**The in-plane stress of CaTiO3 (I4/mcm) as a function of biaxial strain in the (001) plane**

For CaTiO3 (I4/mcm), we seek the biaxial strain in the (001) plane at which the in-plane stress equals −6.464 GPa within 0.700 GPa, using SevenNet-l3i5 calculations in SevenNet. For reference, the available settings are -2.4, -1.2, +1.2 and +2.4 %, and no others.

The first run, at +2.4 %, gives 6.576 GPa. It is known that more stretching needs more tensile stress. With the current value too high, the next setting to try is −1.2 %, which yields −3.421 GPa. From the last two runs, a linear estimate gives roughly −2.3 %. The next run is at −2.4 %, the nearest available setting, with a result of −6.484 GPa. The search is complete: −2.4 % gives −6.484 GPa, within the tolerance.